A Young's modulus of 224.19 GPa, within 8.00 GPa, is the target. The 11 candidates are crystals that contain zirconium, and each is calculated individually with r2SCAN+D3(BJ) in the unnamed plane-wave code. Earlier calculations give the formation energy of every candidate. These values are collected in the table below.

```
candidate   structure  formation energy (eV/atom)
ZrHf2Te2S4       C2/m                       -1.58
ZrGeO4           Cmmm                       -2.70
Sc2Zr2O7        Fd-3m                       -3.58
ZrHfTiGeO8         P2                       -3.11
ZrTeSe          P-3m1                       -1.31
ZrSe2        I4_1/amd                       -1.43
ZrSe2          P2_1/c                       -1.49
SrZrTeO2       P4/mmm                       -2.45
ZrSe2          Pca2_1                       -1.45
ZrSe2       CdI2 type                       -1.58
Lu2Zr2O7        Fd-3m                       -3.75
```

Earlier results for crystals that contain zirconium point to a relation between formation energy and Young's modulus. A higher formation energy mostly comes with a lower Young's modulus. The search is guided by this relation. The search starts with Lu2Zr2O7, which gives 249.07 GPa. Since the result lies above the target, a crystal with a higher formation energy is taken next: Sc2Zr2O7, at -3.58 eV/atom, which gives 226.76 GPa. This crystal is therefore the one that was sought.